Among 17 crystals that contain hafnium, we want one whose band gap is 0.79 eV, within 0.10 eV. The band gap is calculated for each candidate in turn, with PBE in CP2K. We did not relax the structures in this step. That had already been done with PBE+D3(BJ).

We already have the mean atomic mass for all candidates, as shown in the table.

```
candidate,structure,mean atomic mass (u)
Hf3Sn3Te4Se2S6,P3,97.4
ZrHfSe2S2,P3m1,82.0
HfSeS,P6_3mc,96.5
HfSnTe2S2,P3m1,102.8
ZrHfP2Cl2,Pm,67.1
HfTiBr8,P2,86.6
HfS2,CdI2 type,80.9
ZrHfCl8,P2,55.3
HfPt3Se7S,Pm,112.4
ZrHfTeSeS2,Pm,90.1
Hf2SnSe6,P-3m1,105.5
HfPtSnSe6,P3m1,107.3
ZrHf2S6,P-3m1,71.2
Zr2Hf3S10,C2/m,69.2
ZrHfSe4,C2/m,97.6
HfNb3S8,C2/m,59.5
HfTiF8,P2,37.8
```

Earlier results for crystals that contain hafnium show that a higher mean atomic mass mostly goes with a smaller band gap. We use that to guide the choice. For the first candidate, HfPtSnSe6, the band gap is 0.00 eV. That is too low, so we move to a crystal with a lower mean atomic mass: HfSeS, at 96.5 u. It gives 0.00 eV. Since the value is too low, we try ZrHfSe2S2, which has a lower mean atomic mass of 82.0 u. Result: 0.45 eV. From the last two runs, a linear estimate suggests a mean atomic mass near 71.0 u. ZrHf2S6 is closest among the rest at 71.2 u, and it comes out at 0.75 eV. The search is done, since this crystal is the match. Total: four runs.